For CaCN2 (R-3m), the pressure was sought at which the volume per atom equalled 13.6 Å³ to within 0.1 Å³. All runs used PBEsol in VASP. Only the settings 0, 2, 4, 6 and 8 GPa were available for runs.

The starting point was 0 GPa. The result was 14.3 Å³. It was known that pressure lowers the volume per atom. As the current value was too high, the search moved to 2 GPa, which gave 13.9 Å³. A linear estimate from the last two results put the target at about 3.5 GPa. The run was made at 4 GPa, the closest setting, and gave 13.6 Å³. That value lay within the tolerance, and the search was closed.